Screening crystals that contain scandium for a desired density of states near the Fermi level

The aim is to find, among 11 crystals that contain scandium, one with a density of states near the Fermi level of 0.427 states/eV per atom within 0.040 states/eV per atom. Candidates are calculated one at a time with PBEsol in VASP.

For each candidate, previous calculations provide the mean nearest-neighbour distance, as shown below.

```
candidate          mean nearest-neighbour distance (Å)
Sc3FeC4 (Immm)                                  1.8599
MgSc2Ga2 (P4/mbm)                               2.6881
ScTi6Nb (P-6m2)                                 2.8661
ScFe2RuO6 (R3)                                  1.9502
Sc3N2 (R-3m)                                    2.1865
Sc3Te3N (P-62m)                                 2.4177
ScZrInC (P-6m2)                                 2.4969
ScAlAu2 (Heusler)                               2.8179
ScZn2Au (Heusler)                               2.7369
ScZr2InN4 (Cmmm)                                2.2628
PrScZnAg (P4mm)                                 2.9138
```

Previous calculations on crystals that contain scandium show a tendency for the density of states near the Fermi level to be higher when the mean nearest-neighbour distance is larger, and this informs the selection.

1. The first candidate is MgSc2Ga2, whose density of states near the Fermi level comes out as 0.714 states/eV per atom.
2. The value lies above the target. The next candidate has a smaller mean nearest-neighbour distance: ScZrInC, at 2.4969 Å, which gives 0.615 states/eV per atom.
3. By a linear estimate from the last two results, the target corresponds to a mean nearest-neighbour distance of about 2.1338 Å. The nearest remaining candidate is Sc3N2, at 2.1865 Å. It gives 0.595 states/eV per atom.
4. Since the result is too high, ScFe2RuO6 is chosen next for its smaller mean nearest-neighbour distance of 1.9502 Å. The result is 0.399 states/eV per atom.

The crystal therefore meets the requirement, and the search stops after four runs.